For AlGaAsP (P3m1), the biaxial strain in the (0001) plane is sought at which the mean nearest-neighbour distance equals 2.425 Å within a tolerance of 0.001 Å. The mean nearest-neighbour distance is calculated with PET-OMat-S using UPET. Calculations are available only at -1, -0.5, 0, +0.5 and +1 %.

Initially, a run is made at 0 %. It returns 2.421 Å. So far the result is too low. It is known that stretching a crystal usually moves its atoms apart. The search therefore moves to +1 %, and the result there is 2.430 Å. On a linear estimate from the last two points, the target would be met at about +0.44 %. A run at +0.5 %, the nearest setting available, gives 2.425 Å. The run at +0.5 %, giving 2.425 Å, satisfies the target. The search is complete after three runs.